### Finding the strain along [0001] under uniaxial stress that gives Mg3Sb2 (P-3m1) the right minimum direct gap

The aim here is to find the strain along [0001] under uniaxial stress at which the minimum direct gap of Mg3Sb2 (P-3m1) reaches 1.379 eV, within 0.020 eV. Calculations with r2SCAN+SOC in the unnamed code provide the answer. All values refer to crystal structures that were relaxed beforehand with PBEsol. Runs are available at -1.6, -0.8, 0, +0.8 and +1.6 % and at no other settings.

The search begins at 0 %, where the result is 1.623 eV. This result is above the target, and one run alone cannot show which way the setting should move, so the next run is made at -0.8 %, giving 1.506 eV. Fitting a straight line to the last two points puts the target near -1.67 %. At -1.6 %, the nearest setting available, the result is 1.391 eV. That falls inside the tolerance, which brings the search to a close.